We have 12 films that contain titanium and want one with an electron affinity of 4.7 eV, give or take 0.1 eV. Each candidate gets its own PBE calculation in CP2K.

Earlier work has calculated the band gap for all candidates. The table lists them.

| candidate | crystal structure | film | band gap (eV) |
|---|---|---|---|
| Sr2TiSnO6(100) | I4/m | 5.7 Å | 2.905 |
| TiSnS4(110) | Imma | 5.1 Å | 0.733 |
| ZrTiO4(100) | C2/m | 10.3 Å | 1.971 |
| TiGeO4(010) | Cmmm | 12.9 Å | 1.304 |
| Ti3Se4(0001) | P6_3/m | 5.3 Å | 0.199 |
| Sr2ZrTiO6(100) | I4/m | 8.5 Å | 2.856 |
| TiNiO3(10-11) | R-3 | 8.4 Å | 0.585 |
| CaTi2O5(010) | Pmmn | 17.6 Å | 2.717 |
| KLaTi2O6(100) | I-42m | 8.3 Å | 2.209 |
| TiGe2O6(001) | C2 | 5.9 Å | 2.720 |
| K2TiF6(10-10) | P-3m1 | 20.2 Å | 4.698 |
| TiO2(101) | rutile | 7.5 Å | 1.846 |

Among films that contain titanium, a larger band gap mostly goes with a smaller electron affinity, according to earlier results. The search uses this to pick its next candidate.

First up is K2TiF6(10-10), yielding 2.7 eV. The result falls short. The next candidate, CaTi2O5(010), has a smaller band gap of 2.717 eV and yields 4.0 eV. A linear estimate from the last two results points to a band gap near 1.650 eV. The closest candidate left is TiO2(101), at 1.846 eV, which yields 4.7 eV. That matches the target of 4.7 eV, and the search ends after three runs.